# Finding the strain along [0001] under uniaxial stress at which TaNbAg2O6 (R-3) reaches a target density

At which strain along [0001] under uniaxial stress does the density of TaNbAg2O6 (R-3) reach 8.02 g/cm³, within 0.01 g/cm³? Calculations with PET-MAD-S 1.6 in UPET are used to find it. No settings other than -1, 0, +1 and +2 % can be run.

A first calculation at +1 % yields 8.05 g/cm³. The current value is too high. Since stretching a crystal usually lowers its density, the next run uses +2 %, which gives 8.03 g/cm³. That meets the target of 8.02 g/cm³. Search complete.